Pressure as a control on the change in volume per atom of Na2La2SbCl5 (I4/mmm)

The aim is to find the pressure at which Na2La2SbCl5 (I4/mmm) attains a change in volume per atom of -13.517 %, to within 0.600 %. Calculations with PBE+D3(BJ) in VASP provide the answer. We restrict the runs to 2, 4, 6 and 8 GPa, and no intermediate settings are computed.

Starting at 8 GPa, we find -19.941 %. Because the opening run already sits at the end of the range and falls short of the target, the search can only continue in one direction. The next run uses 4 GPa and yields -13.229 %. The value now falls within the tolerance, which ends the search after two runs. The runs, interpolated, give exactly -13.517 % at about 4.17 GPa.